Which of 8 crystals that contain oxygen has a maximum atomic orbital moment of 0.079 μB, within 0.002 μB? The maximum atomic orbital moment was calculated for one candidate at a time with r2SCAN+SOC in VASP. Structural relaxation was carried out beforehand with HSE06, and the resulting structures were used without further change.

For each candidate, the maximum atomic spin moment has already been calculated. These values are collected below.

\begin{tabular}{lr}
\hline
candidate & max. spin moment of an atom (μB) \\
\hline
Mg2NiO3 (Immm) & 1.6 \\
Ba2RuBO6 (Fm-3m) & 1.8 \\
Ba2ScRuO6 (Fm-3m) & 2.0 \\
BaCaAlRuO6 (F-43m) & 1.9 \\
Ca2ScRuO6 (Fm-3m) & 2.0 \\
MoO2 (fluorite) & 1.8 \\
BaCaRuBO6 (F-43m) & 1.8 \\
Ba2AlRuO6 (Fm-3m) & 1.9 \\
\hline
\end{tabular}

Within crystals that contain oxygen, the maximum atomic spin moment and the maximum atomic orbital moment have mostly moved in opposite directions in earlier results, those with a larger maximum atomic spin moment having a smaller maximum atomic orbital moment. The next candidate is chosen accordingly.

A first calculation on MoO2 yields 0.060 μB. The value lies below the target. Mg2NiO3, whose maximum atomic spin moment is smaller at 1.6 μB, is therefore calculated next and gives 0.078 μB. This is the crystal that was looked for, and the search concludes after two runs.